## A target work function among films with (110) faces

Task: pick out, from 15 films with (110) faces, one with a work function of 4.656 eV (within 0.080 eV). The work function comes from PBE runs in GPAW, one crystal per run. From earlier calculations we have the mean nearest-neighbour distance of all candidates. The table lists them.

| candidate | crystal structure | film | mean nearest-neighbour distance (Å) |
|---|---|---|---|
| Fe2NiCu(110) | P4/mmm | 3.6 Å | 2.420 |
| CdO(110) | rock salt | 10.1 Å | 2.298 |
| MnFe2Co(110) | P4mm | 6.0 Å | 2.415 |
| TaW2Si2Ge(110) | – | 9 Å, Ta at the surface | 2.583 |
| MnNi2Sn(110) | Heusler | 8.6 Å | 2.542 |
| Li2AgSn(110) | F-43m | 4.7 Å | 2.736 |
| CoNiSi4(110) | I4_1/amd | 7.6 Å | 2.325 |
| MnZnPd2(110) | Pmmm | 6.7 Å | 2.635 |
| Fe(110) | bcc | 10.0 Å | 2.459 |
| NaBi(110) | P4/mmm | 4.9 Å | 3.228 |
| ZnRuB4(110) | Pmm2 | 4.9 Å | 1.833 |
| Li2AlPd(110) | F-43m | 4.3 Å | 2.549 |
| K(110) | bcc | 11.2 Å | 4.539 |
| HfTaNbC3(110) | I4mm | 6.8 Å | 2.187 |
| AlGeAsSe(110) | P4/mmm | 8.2 Å | 2.644 |

Among films with (110) faces, a larger mean nearest-neighbour distance mostly goes with a smaller work function. We use this to choose the next candidate.

We begin with CoNiSi4(110). It gives 4.961 eV. A larger mean nearest-neighbour distance should bring the value down. So we try TaW2Si2Ge(110), at 2.583 Å. The result is 4.517 eV. Drawing a straight line through the last two results suggests a mean nearest-neighbour distance of about 2.502 Å. Next is MnNi2Sn(110), which comes nearest with 2.542 Å. It returns 4.399 eV. So MnNi2Sn(110) moved us away from the target. The rule of thumb fails here, and the mean nearest-neighbour distance is not the whole story. The search goes on. A smaller mean nearest-neighbour distance should bring the value up. So we try MnFe2Co(110), at 2.415 Å. The result is 4.723 eV. This crystal meets the target of 4.656 eV. The search is complete.